To find the biaxial strain in the (0001) plane at which Zr2TiN3 (P-3m1) has a volume per atom of 10.93 Å³ (within 0.01 Å³), I ran a series of PBEsol calculations in VASP. The available settings are limited to -1.5, -1, -0.5 and 0 %, so the answer has to be taken from among these.

At 0 %, the calculation gives 10.99 Å³.

At this point the result is too high. It is known that stretching a crystal usually gives it more volume, so the search moves to -0.5 %. This gives 10.93 Å³. That is close enough to the target of 10.93 Å³, and the search concludes after two runs.